## Search over biaxial strain in the (001) plane for a wanted density of SiGeSn2O8 (Immm)

At which biaxial strain in the (001) plane does the density of SiGeSn2O8 (Immm) reach 6.361 g/cm³ within 0.010 g/cm³? Determined by calculations with PET-MAD-S 1.6 in UPET. Of all settings, only -2.25, -1.5, -0.75 and 0 % can be used for runs.

Starting at 0 %, the result is 6.278 g/cm³.

It is known that stretching a crystal usually lowers its density. With the value too low, this favours -0.75 %, which gives 6.364 g/cm³. The search is complete after two runs, as this result lies within tolerance.